This search looks for the pressure that gives SnPbSb2 (R3m) a density of 6.12 g/cm³, allowing 0.04 g/cm³. All runs are done in SIESTA 5.4.2 with vdW-DF-C09. The available settings are restricted to 0, 1, 2 and 3 GPa.

The search starts at 0 GPa, which gives 5.91 g/cm³. So far the result is too low. It is known that pressure raises the density. The next setting is therefore 1 GPa, and it yields 6.14 g/cm³.

The result matches 6.12 g/cm³ within the tolerance. The search ends here. Between the runs, the interpolated setting for exactly 6.12 g/cm³ is about 0.91 GPa.